Dependence of the mean nearest-neighbour distance of Ti5Al2C3 (R-3m) on biaxial strain in the (10-10) plane

Calculations with PBEsol in the unnamed plane-wave code were used to find the biaxial strain in the (10-10) plane at which Ti5Al2C3 (R-3m) has a mean nearest-neighbour distance of 2.2379 Å, within 0.0010 Å. Only the settings -1, -0.5, 0, +0.5 and +1 % can be computed.

At 0 %, the first calculation gave 2.2421 Å. So far the result is too high. It is known that stretching a crystal usually moves its atoms apart. The search therefore moves to -1 %. There the value is 2.2282 Å. From the last two runs, a linear estimate puts the target at about -0.30 %. The run at the nearest setting, -0.5 %, yielded 2.2352 Å. The search ends without a suitable setting. The neighbouring settings -0.5 % and 0 % bracket the target of 2.2379 Å. Both results lie outside the tolerance. The nearer result is 2.2352 Å, obtained at -0.5 %. Linear interpolation places the target at about -0.30 %.